Searching crystals that contain magnesium for a wanted minimum direct gap

Among 10 crystals that contain magnesium, we are looking for one whose minimum direct gap is 6.2 eV, to within 0.1 eV. Each candidate is calculated in turn with TASK in GPAW 26.7.0. The crystal structures had been relaxed beforehand with PBE.

We already know the mean atomic mass of all candidates, as the following table shows.

```
candidate,mean atomic mass (u)
CaMgAsI (Pmm2),66.6
MgZn5O6 (R3),37.3
MgSiN2 (Pna2_1),20.1
KMgSb (P4/nmm),61.7
MgSiAs2 (Pna2_1),50.6
MgAgF3 (cubic perovskite),37.8
MgGeO3 (C2/c),29.0
Mg2AsCl (R3m),39.7
MgCN2 (R-3m),16.1
Mg4Te3Se (P3m1),69.9
```

For crystals that contain magnesium, earlier results point to an opposite trend: a higher mean atomic mass mostly means a smaller minimum direct gap. That trend guides our choice. Our first calculation is for MgAgF3, with a result of 4.6 eV. Too low. The next candidate should have a lower mean atomic mass, so we pick MgCN2, with 16.1 u, and get 6.4 eV. Joining the last two results with a straight line points to a mean atomic mass of about 18.5 u. Among the remaining crystals, MgSiN2 is closest with 20.1 u. It yields 6.2 eV. This crystal matches the target of 6.2 eV, so the search ends after three runs.